Finding the biaxial strain in the (001) plane at which BP (zinc blende) reaches the wanted band gap

We look for the biaxial strain in the (001) plane at which BP (zinc blende) has a band gap of 1.541 eV, within 0.020 eV. All runs use G0W0@PBE in ABINIT 10.8.3. The structures used here had been relaxed with PBE. Only the settings 0, +0.8, +1.6 and +2.4 % are available for runs.

The first result, at 0 %, is 1.990 eV. Result of the first run: too high, at the end of the range of settings. The search therefore continues on the one remaining side, with +1.6 %, which gives 1.690 eV. By a straight line through the last two points, the target lies near +2.39 %. At +2.4 %, the closest available, the result is 1.544 eV. This is within tolerance of the target, so the search ends.